## Finding the share of Mn replaced by Zn that gives Mn2GaCoN (P4/mmm) a chosen density

At which share of Mn replaced by Zn does the density of Mn2GaCoN (P4/mmm) reach 7.833 g/cm³, to within 0.050 g/cm³? We answer this with PET-OMat-S calculations in UPET 0.3.1. Keep in mind that runs can be done only at 0, 25, 50 and 100 %.

Starting at 100 %, we get 6.740 g/cm³. An extreme setting was used first, and the result was too low. The remaining candidates all lie on one side of it. Next is 25 %, with a result of 7.561 g/cm³. A straight line through the last two runs reaches the target at about 0 %. The nearest available setting is 0 %, which gives 7.801 g/cm³. That is close enough to the target of 7.833 g/cm³, and the search stops.